Dependence of the effective hole mass of LiV4BiO12 (P-1) on the pressure and choice of a working point

The question here is which pressure gives LiV4BiO12 (P-1) an effective hole mass of 0.960 mₑ, to within 0.020 mₑ. Calculations with PBEsol, run in VASP, are used to answer it. We can perform runs at 0, 2.5, 5, 7.5 and 10 GPa, but at no other settings.

A first calculation at 5 GPa returns 0.852 mₑ. A second run at 7.5 GPa is needed, as the value is too low and one point alone cannot show which way to go. It yields 0.809 mₑ.

Assuming a straight-line dependence through the last two runs, the target would be met at about −1.3 GPa. At 0 GPa, the nearest available setting, the result is 1.002 mₑ. A linear estimate from the last two points puts the target near 1.6 GPa, so the run is made at 2.5 GPa, the closest setting available, and gives 0.911 mₑ. Settings 0 GPa and 2.5 GPa are adjacent, and their results enclose the target of 0.960 mₑ. Both miss it by more than the tolerance. The best available choice is 0 GPa, which gives 1.002 mₑ. A straight line between the two points crosses the target near 1.2 GPa.